**Setting the formation energy of VWS4 (single layer) by adjustment of share of S replaced by Se**

At which share of S replaced by Se does the formation energy of VWS4 (single layer) come to -0.91 eV/atom, within 0.01 eV/atom? Calculations with PBEsol, performed in GPAW 26.7.0, are used to answer this. Only the following settings can be evaluated: 0, 25, 50, 75 and 100 %.

A first calculation at 100 % yields -0.62 eV/atom. The first run used the setting at one end of the available range, and its result was too high. Only settings on one side therefore remain, and the next run uses 75 %. It gives -0.70 eV/atom. Using a linear estimate from the last two runs, the target lies at about 9 %. The nearest available setting, 0 %, gives -0.91 eV/atom. The result is close enough to the target, and the search stops after three runs.